### Finding the share of Se replaced by S that gives NbPtTe2Se2 (single layer) the required lattice parameter a

The question is at which share of Se replaced by S the lattice parameter a of NbPtTe2Se2 (single layer) reaches 3.623 Å, within 0.004 Å. We answer it with PBEsol calculations in VASP. Only the settings 0, 50, 75 and 100 % can be used here, so any value in between has to be judged from these runs.

Starting at 50 %, we obtain 3.576 Å.

That is too low, and a single run does not tell us which way to move. A second run at 75 % gives 3.560 Å.

Wrong direction. The next run is on the other side, at 0 %, and yields 3.622 Å.

This falls inside the tolerance, so no further runs are needed. In total the search took three runs.